The task: find, among 11 single layers, a crystal whose ionisation energy is 5.67 eV, within 0.08 eV. Each candidate gets its own LDA calculation in PySCF. Before these calculations, we relax the crystal structures with PBEsol. The next table collects the band gap for each candidate, as found in earlier calculations.

| candidate | band gap (eV) |
|---|---|
| PtSe2 | 1.42 |
| ZrHfSe4 | 0.33 |
| PtS2 | 1.77 |
| LiBiBr4 | 2.50 |
| Ge8Te4Se3S | 0.54 |
| PbS | 1.51 |
| PtTe2 | 0.79 |
| CrAlBr6 | 1.64 |
| WMo2S6 | 1.75 |
| ZrHfS4 | 1.00 |
| GeS | 1.23 |

Earlier results for single layers show that those with a larger band gap mostly have a higher ionisation energy. We use this to guide the choice. We start with PtS2, whose ionisation energy comes out at 6.26 eV. We need a lower value, so we choose PtSe2, with a smaller band gap of 1.42 eV. Its result is 5.72 eV. So this is the crystal we want. The search takes two runs in total.